For Ba2ZrTiO6 (P4/mmm), the question is which strain along [110] under uniaxial stress gives a volume per atom of 13.79 Å³ within 0.01 Å³. Each run is a rigid-ion Morse calculation in LAMMPS. The entries for this crystal cover -2, -1, 0, +1 and +2 % and no other settings.

The search begins at 0 % with a result of 13.85 Å³. The value so far is too high. Since stretching a crystal usually gives it more volume, the next run uses -1 %, which gives 13.79 Å³. This is within the tolerance of the target, and the search ends after two runs.